Which of 12 crystals of space group Pm-3m has a minimum direct gap of 3.5 eV, within 0.1 eV? We calculate the minimum direct gap with PBE in FLEUR, one candidate after another. Before these calculations, the crystal structures are relaxed with PBEsol. For all candidates, the mean atomic mass is known in advance, as the following table shows.

| candidate | mean atomic mass (u) |
|---|---|
| Mg3TeC | 42.51 |
| Ca3SbN | 51.20 |
| K3TeF | 52.78 |
| Mg3SbH3 | 28.24 |
| Ca3GeSe4 | 63.59 |
| Ca3BiN | 68.64 |
| Li3ClO | 14.45 |
| Ca3SbAs | 63.38 |
| Mg3NCl3 | 27.61 |
| Al3InN4 | 31.47 |
| Ca3BiP | 72.04 |
| Mg3ZnO4 | 25.29 |

The choice follows a trend from earlier results for crystals of space group Pm-3m: where the mean atomic mass is higher, the minimum direct gap is mostly smaller.

We begin with Mg3SbH3, which gives 1.6 eV. The result is too low. A lower mean atomic mass points to Li3ClO, with 14.45 u, and the calculation gives 4.9 eV. The last two results, joined by a straight line, point to a mean atomic mass of about 20.30 u. Among the candidates left, Mg3ZnO4 with 25.29 u is nearest, and its result is 3.5 eV. With this value within the tolerance, the search has found its crystal after three runs.